Using WC in FLEUR MaX-R8.1, I searched for the biaxial strain in the (001) plane at which K2NaCl3 (I4/mmm) has a band gap of 4.86 eV, with a tolerance of 0.01 eV. Before these calculations, the structures were relaxed using a different method, PBE. It should be said that runs could only be carried out at -3, -2, -1 and 0 %, and no intermediate settings were considered.

The first run, at 0 %, gives 4.82 eV. The first run used the setting at one end of the available range, and the value it gave was too low. This meant that only the settings on one side of it were left to try, so the next run used −1 %, which gave 4.86 eV. Since this is within the tolerance, the search stopped at this point, having taken two runs.